The question is which pressure brings the lattice parameter a of WSnO5 (Pmn2_1) to 3.848 Å, within 0.003 Å. Calculations with SevenNet-l3i5 in SevenNet 0.13.0 answer it. Runs are available only at 0, 3, 6 and 9 GPa.

Run 1 at 0 GPa yields 3.871 Å.
Pressure usually shortens the lattice parameters. With the value too high, the next run uses 6 GPa and gives 3.838 Å.
The last two runs, joined by a straight line, put the target near 4.2 GPa. The run at 3 GPa, the closest setting available, gives 3.854 Å.
Result: no suitable setting. The target, 3.848 Å, is bracketed by 3 GPa and 6 GPa, which are adjacent among the available settings. Neither is within tolerance. The nearest value, 3.854 Å, comes from 3 GPa. Interpolating linearly gives about 4.1 GPa.

All runs described above are listed below in the order performed.

| pressure (GPa) | a (Å) |
|---|---|
| 0 | 3.871 |
| 6 | 3.838 |
| 3 | 3.854 |